Which of 13 films with (010) faces has an electron affinity of 1.88 eV, within 0.10 eV, is determined with r2SCAN in GPAW 26.7.0, the electron affinity being calculated for one candidate at a time.

Values of the band gap, obtained in earlier calculations, are given for each candidate in the following table.

| candidate | crystal structure | film | band gap (eV) |
|---|---|---|---|
| Pb4Te2SeS(010) | C2/m | 8.8 Å | 1.4 |
| Pb5Se2S3(010) | Immm | 12.2 Å | 1.5 |
| CsBaI3(010) | Pnma | 10.5 Å | 4.2 |
| CsCN(010) | Amm2 | 14.4 Å | 4.8 |
| AlIn2AsP2(010) | Cm | 10.3 Å | 1.4 |
| GaAlAs2(010) | Cm | 4.0 Å | 2.2 |
| Al2AsN(010) | Cm | 8.9 Å | 0.9 |
| Al2InSb3(010) | Imm2 | 13.3 Å | 0.9 |
| BeCd4Te3Se2(010) | Cm | 8.7 Å | 2.0 |
| Ga2InAs3(010) | Imm2 | 12.5 Å | 1.1 |
| ZnHg2Te3(010) | Imm2 | 13.8 Å | 1.0 |
| Al4CO4(010) | Cmc2_1 | 8.6 Å | 0.9 |
| OsP2(010) | Pnnm | 14.7 Å | 0.8 |

The choice is guided by earlier results for films with (010) faces, in which those with a larger band gap mostly have a smaller electron affinity.

As the first candidate, Al2InSb3(010) is calculated, and its electron affinity comes out as 4.09 eV. As the value is too high, CsCN(010) is calculated next, its band gap being larger at 4.8 eV. The result is 1.17 eV. The last two results, joined by a straight line, suggest a band gap of about 3.9 eV. Among those left, CsBaI3(010) (4.2 eV) is closest, and it gives 1.88 eV. The target is met by this crystal, so no further candidates are examined.